A surface energy of 0.526 J/m², within 0.020 J/m², is sought among 13 films with (0001) faces that contain tin, calculating the candidates one by one with PET-OMAD-S in UPET 0.3.1. Earlier calculations give the mean nearest-neighbour distance of each candidate, as listed in the table below.

| candidate | crystal structure | film | mean nearest-neighbour distance (Å) |
|---|---|---|---|
| ZnSnO3(0001) | R-3 | 18.7 Å | 2.002 |
| Al2Sn(0001) | P6_222 | 13.0 Å | 2.875 |
| Sn3N4(0001) | P6_3/m | 3.4 Å | 2.016 |
| Pt2Sn3(0001) | P6_3/mmc | 13.0 Å | 2.705 |
| InAuSn(0001) | R-3m | 15.3 Å | 2.843 |
| HgSn3(0001) | P6_3/mmc | 8.2 Å | 3.187 |
| WSn2(0001) | P6_222 | 10.0 Å | 2.775 |
| SnO2(0001) | P3_121 | 6.3 Å | 1.979 |
| Li5Sn2(0001) | R-3m | 19.8 Å | 2.768 |
| BaSn3(0001) | P6_3/mmc | 5.4 Å | 3.196 |
| HfSn2(0001) | P6_222 | 7.7 Å | 2.971 |
| Mg3Sn(0001) | P6_3/mmc | 10.3 Å | 3.089 |
| ScSn3(0001) | P6_3/mmc | 5.6 Å | 3.121 |

Since earlier results for films with (0001) faces that contain tin mostly pair a larger mean nearest-neighbour distance with a lower surface energy, the search is steered accordingly. The first candidate is Li5Sn2(0001), with a surface energy of 0.778 J/m². Too high. Moving to a larger mean nearest-neighbour distance, the next candidate is HgSn3(0001) (3.187 Å), which gives 0.319 J/m². Drawn through the last two results, a straight line meets the target at a mean nearest-neighbour distance of about 2.998 Å. Nearest among those left is HfSn2(0001), at 2.971 Å. It yields 1.236 J/m². A straight line through the last two results puts the target at a mean nearest-neighbour distance of about 3.138 Å. Of the crystals left, ScSn3(0001) comes nearest, at 3.121 Å, and gives 0.388 J/m². The last two results, joined by a straight line, point to a mean nearest-neighbour distance of about 3.097 Å. Of the remaining crystals, Mg3Sn(0001), with 3.089 Å, is closest and gives 0.512 J/m². The crystal sought is thus found, its value meeting the target of 0.526 J/m² within the tolerance.